This search looks for the strain along [010] under uniaxial stress that brings the minimum direct gap of Al7GaP8 (Pm) to 1.74 eV, within 0.02 eV, using PBEsol in the unnamed code. Calculations are available at -2, -1, 0, +1 and +2 % and at no other settings.

Run one is at +1 % and gives 1.59 eV. Too low, with no direction known from one run. Second run at +2 %: 1.45 eV.

By a straight line through the last two points, the target lies at about -0.1 %. The run at 0 %, the closest setting available, gives 1.73 eV. This is within the tolerance, so the search ends.